We look for the biaxial strain in the (0001) plane at which Si6GeSn5 (P3m1) has a mean nearest-neighbour distance of 2.4791 Å, within 0.0009 Å. All runs use GFN1-xTB in tblite 0.8.0. The available settings are limited to -3, -2, -1 and 0 %.

Starting at -3 % gives 2.4715 Å. So far the result is too low, and stretching a crystal usually moves its atoms apart. The search therefore moves to -1 %, giving 2.4819 Å.

A straight line through the last two results meets the target at about -1.5 %, so we run at the nearest available setting, -2 %, and get 2.4774 Å. Neither -2 % nor -1 %, adjacent among the available settings, comes within tolerance of the target, although 2.4791 Å lies between their results. The nearer one is -2 % (2.4774 Å). Interpolating linearly, the target would be reached at about -1.6 %.